The runs below search 10 crystals of space group P3m1 for one with a transverse speed of sound of 3.3 km/s, within 0.1 km/s. Candidates are taken in turn, and each is calculated with r2SCAN in the unnamed plane-wave code.

Each candidate's mean atomic mass was already known, and these values are collected below.

```
candidate  mean atomic mass (u)
ZrWN                         96
MoSiC2                       37
TiWN                         82
Al2CuPt                      78
TaWMoN3                      84
Y3Sc2InN6                    46
LiCoIrSi                     72
HfWN                        125
TiNb2GeC4                    44
TiTaMoP3                     70
```

Among crystals of space group P3m1, earlier results indicate that a higher mean atomic mass mostly goes with a lower transverse speed of sound, so the search was steered by the mean atomic mass of each candidate. A first calculation, for TiWN, returns 3.5 km/s. To bring the value down, the search turns to ZrWN, which has a higher mean atomic mass of 96 u. Its result is 3.3 km/s. With this the search ended, since this crystal meets the target of 3.3 km/s, after two runs in total.